At which strain along [100] under uniaxial stress does the band gap of ZnBe3O4 (Amm2) reach 5.882 eV, within 0.005 eV? Calculations with G0W0@PBE in VASP 6.6.1 answer this. Structure relaxation was done earlier, with PBE. The possible settings are -2.25, -1.5, -0.75 and 0 %. Values between them were not calculated.

At 0 %, the first result is 5.910 eV. A result that is too high at an extreme setting leaves settings on one side only. The search therefore continued with -0.75 %. This run gave 5.880 eV. This is close enough to the target. The search took two runs in all.